The search covers 9 crystals of four elements. The goal is an effective hole mass within 0.02 mₑ of 0.38 mₑ, computed with r2SCAN+rVV10 in VASP 6.6.1 for one candidate after another. Structure relaxation had been done beforehand with rVV10. Each candidate's minimum direct gap is already available from earlier calculations, as shown here.

\begin{tabular}{lrr}
\hline
candidate & structure & minimum direct gap (eV) \\
\hline
GeBiSb3Te7 & P3m1 & 0.4 \\
Ge4TeSe2S & Pm & 0.9 \\
InGeSb3S7 & P3m1 & 0.7 \\
ScBiSb2Te6 & Cm & 0.7 \\
GeSb2Te2Se2 & R3m & 0.5 \\
ScGe2SbTe5 & P3m1 & 0.4 \\
GeBiSb3S7 & P3m1 & 0.6 \\
GeBi3SbSe7 & P3m1 & 0.4 \\
GeBiSbTe4 & R-3m & 0.6 \\
\hline
\end{tabular}

Earlier results for crystals of four elements show that those with a larger minimum direct gap mostly have a larger effective hole mass. This guides the choice. Ge4TeSe2S is calculated first and gives 0.43 mₑ. To bring the value down, the next choice has a smaller minimum direct gap: InGeSb3S7, with 0.7 eV, giving 0.69 mₑ. InGeSb3S7 goes against the rule of thumb, since its result lies further from the target. The minimum direct gap alone does not decide the outcome. Since the value exceeds the target, we pick GeBiSb3Te7, with a smaller minimum direct gap of 0.4 eV. Its result is 0.06 mₑ. The result lies below the target. A crystal with a larger minimum direct gap comes next, GeBiSb3S7 (0.6 eV), and gives 0.38 mₑ. This crystal is the one that was looked for, so the search ends after four runs.